For CaH12Br2O6 (P321), we search for the strain along [0001] under uniaxial stress at which the band gap equals 4.352 eV within 0.005 eV. All runs use vdW-DF-cx in SIESTA. Runs are possible at -1, -0.5, 0, +0.5 and +1 %, and at no other setting.

We begin with 0 %. The result is 4.366 eV. That is too high, and one run does not show which way to go, so we try +0.5 %. It gives 4.387 eV. A linear estimate puts the target at about -0.33 %. The closest available setting is -0.5 %, which yields 4.341 eV. We find no setting that satisfies the tolerance. The target 4.352 eV falls between the results of the adjacent settings -0.5 % and 0 %. The nearer one is -0.5 %, at 4.341 eV, and a straight line through both results crosses the target at about -0.28 %.

All runs from the steps above appear below, in the order of calculation.

| strain (%) | band gap (eV) |
|---|---|
| 0 | 4.366 |
| 0.5 | 4.387 |
| -0.5 | 4.341 |